# Search for a target band gap among crystals that contain zirconium

Aim: find which of 11 crystals that contain zirconium reaches a band gap of 2.3 eV, give or take 0.1 eV. Method optB88-vdW, program SIESTA, one crystal at a time. Earlier calculations give the following mean nearest-neighbour distance for the candidates:

\begin{tabular}{lr}
\hline
candidate & mean nearest-neighbour distance (Å) \\
\hline
ZrPt2GeN4 (Cm) & 1.952 \\
ZrC (rock salt) & 2.359 \\
ZrGeO4 (I4\_1/a) & 1.871 \\
Ba2ZrSnO6 (Fm-3m) & 2.275 \\
ZrHfO4 (I-4m2) & 2.077 \\
Sr2ZrTiO6 (P4/mcc) & 2.128 \\
KSrZrNbO6 (F-43m) & 2.189 \\
ZrCd2 (P6\_3/mmc) & 2.925 \\
Ba2ZrTiO6 (P4mm) & 2.157 \\
BaZrO3 (cubic perovskite) & 2.289 \\
Zr2Te2SeS (P3m1) & 2.734 \\
\hline
\end{tabular}

Among crystals that contain zirconium, a larger mean nearest-neighbour distance has mostly gone with a smaller band gap in earlier results, so I let the mean nearest-neighbour distance guide my choice. First candidate: ZrGeO4. Its band gap comes out as 3.5 eV. The result is too high. Next is Sr2ZrTiO6, with a mean nearest-neighbour distance of 2.128 Å, which is larger. It gives 2.6 eV. Taking the last two results as a straight line, the target lies at a mean nearest-neighbour distance near 2.214 Å, so I calculate KSrZrNbO6 (2.189 Å) next: 2.2 eV. This crystal meets the target of 2.3 eV, and the search is over.